Below, the biaxial strain in the (0001) plane is varied for MoSe2 (P6_3/mmc) until its maximum zone-centre phonon frequency without LO shift lies within 0.60 cm⁻¹ of 346.22 cm⁻¹. The calculations were done in CP2K 2026.2 with rev-vdW-DF2. Results can be looked up for the settings -2, -1, 0, +1 and +2 %, but not for any intermediate setting.

The first run, at 0 %, gives 343.88 cm⁻¹. Too low. Since one point says nothing about the direction, we make a second run at +1 %, which gives 340.83 cm⁻¹. From a linear estimate based on the last two runs, the target should lie at about -0.8 %. Running at -1 %, the closest available setting, gives 346.51 cm⁻¹. This is within the tolerance, so the search stops here.